## Crystals that contain cadmium: selection by density

Which of 12 crystals that contain cadmium has a density of 5.007 g/cm³, within 0.030 g/cm³? To answer this, the density is calculated for one candidate at a time with Stillinger-Weber in LAMMPS.

Listed below is the mean atomic mass of each candidate, known before the search.

```
candidate      structure  mean atomic mass (u)
Zn2CdHgS4          P-42m                 71.50
ZnCd6HgSe8            P1                 98.26
Zn3CdTeSeS2         Pmm2                 72.41
Cd5Te3Se2            R3m                110.28
ZnCd3Te2Se2           Pm                101.97
Cd3Hg3Se2S4           Cm                102.10
Cd3TeS2           Cmc2_1                 88.16
ZnCd5Se6              C2                 91.77
ZnCd3Te4            Amm2                114.13
Zn2Cd4Te4SeS          C2                100.15
Zn7CdTe4Se2S2         Pm                 81.41
ZnCd2Te2Se          Imm2                104.06
```

Earlier results for crystals that contain cadmium show that those with a higher mean atomic mass mostly have a higher density, and this guides the choice.

The search starts with ZnCd3Te4, whose density is found to be 5.832 g/cm³. A lower mean atomic mass is needed after this high result, and Cd3TeS2, at 88.16 u, is calculated next, giving 5.309 g/cm³. According to a linear estimate from the last two results, the target corresponds to a mean atomic mass of about 73.16 u. The nearest remaining candidate is Zn3CdTeSeS2, at 72.41 u, which yields 5.010 g/cm³. That crystal meets the target of 5.007 g/cm³, and the search stops here.